Goal: find the share of Te replaced by Se at which BiSbTe3 (single layer) has a lattice parameter a of 4.319 Å, within 0.010 Å. We use PET-OMat-S calculations in UPET 0.3.1. Values are available at 0, 33.3, 66.7, 83.3 and 100 %. Other settings have no entries.

We start at 0 %. This gives 4.396 Å. At the end setting of the first run, the value was too high. So the search can only move one way. 66.7 % comes next, with a result of 4.234 Å. A linear estimate places the target at about 32 %. So the next run is at 33.3 %, which gives 4.316 Å. Result: 33.3 %, with 4.316 Å. This meets the target. The search used three runs.